Finding a crystal with a given volume per atom among crystals of three elements

To find which of 14 crystals of three elements reaches a volume per atom of 8.32 Å³ within 0.70 Å³, candidates are calculated in turn with PBEsol in VASP 6.6.1.

The table below gives the known mean atomic mass of every candidate.

| candidate | mean atomic mass (u) |
|---|---|
| ZrPtP2 (P4/nmm) | 87.1 |
| Mg4As2Se (P4/mmm) | 46.6 |
| Ta4Nb2O15 (Cm) | 54.7 |
| V2Si2O7 (Fd-3m) | 24.5 |
| RbBaI3 (Pnma) | 120.7 |
| TiMoC (P31m) | 51.9 |
| Mg8Ge3Pb (Pm-3m) | 51.6 |
| Fe6Co5Ni (Pmmm) | 57.4 |
| KCd4P3 (R-3m) | 72.7 |
| Zn5CdTe6 (Cm) | 100.4 |
| Sc3InN4 (Pmmm) | 38.2 |
| Co4NiSi10 (R-3m) | 38.4 |
| Zn3Ni3Au2 (P-4m2) | 95.8 |
| ZrNb7N8 (Pmmm) | 53.4 |

Earlier results for crystals of three elements show that those with a higher mean atomic mass mostly have a larger volume per atom. This trend guides the choice of the next candidate.

We begin with Fe6Co5Ni, for which the calculation gives 10.97 Å³.

To bring the value down toward the target, we move to a lower mean atomic mass with TiMoC, whose mean atomic mass is 51.9 u. Its result is 12.29 Å³.

Against the rule of thumb, TiMoC gave a value further from the target. The mean atomic mass alone does not decide the outcome, and the search goes on. Since the last result is too high, Co4NiSi10 is chosen next for its lower mean atomic mass of 38.4 u. The calculation gives 12.56 Å³.

The result for Co4NiSi10 moved away from the target, contrary to the rule of thumb, so the mean atomic mass is evidently not all that counts. The search continues. As the result exceeds the target, we turn to a crystal with a lower mean atomic mass, namely V2Si2O7 (24.5 u), which yields 8.59 Å³.

Its result matches the target of 8.32 Å³ within the tolerance, so the search stops after four runs with this crystal.